This brief records a search for the strain along [100] under uniaxial stress that brings the uniaxial stress of HfSiO4 (Ima2) to 0.71 GPa, to within 0.07 GPa, using SevenNet-0 as implemented in SevenNet 0.13.0. The runs were restricted to -1, -0.5, +0.5 and +1 %, and no other settings can be evaluated.

The run at −0.5 % returns −0.35 GPa.

At this stage the result is too low. It is known that more stretching needs more tensile stress. The search therefore moves to +0.5 %, where the value is 0.34 GPa.

The straight line through the previous two results meets the target at about +1.04 %. Taking the nearest available setting, +1 %, the value obtained is 0.68 GPa.

This lies within the tolerance, and the search ends here.

All runs are summarised in the following table in chronological order.

```
strain (%)  uniaxial stress (GPa)
−0.5                        −0.35
0.5                          0.34
1                            0.68
```